We look for the pressure at which HfAl2PbO6 (I-42m) has a minimum direct gap of 3.06 eV. A deviation of up to 0.01 eV is accepted. The calculations use PBEsol in VASP. The available settings are limited to 0, 5, 10 and 20 GPa.

We begin with a run at 0 GPa. This gives 3.33 eV. With the starting setting at the edge of what is available and its result above the target, the search can only proceed in one direction. It moves to 5 GPa, where the calculation returns 3.25 eV.

The last two runs define a straight line. That line meets the target at about 16.9 GPa. The next run is at the nearest available setting, 20 GPa, and gives 3.06 eV. This is within the tolerance of the target. The search stops here.